We want the biaxial strain in the (001) plane at which PbSe (rock salt) has an in-plane stress of 1.22 GPa, to within 0.30 GPa. The runs use r2SCAN in GPAW 26.7.0. The available settings are -2, -1, +1 and +2 %. There are no runs at any other setting.

We start at +2 %. That gives 2.44 GPa. Current value: too high. The physics says that more stretching needs more tensile stress, so the next setting is +1 %, and it yields 1.31 GPa. Inside the tolerance. The search finishes after two runs.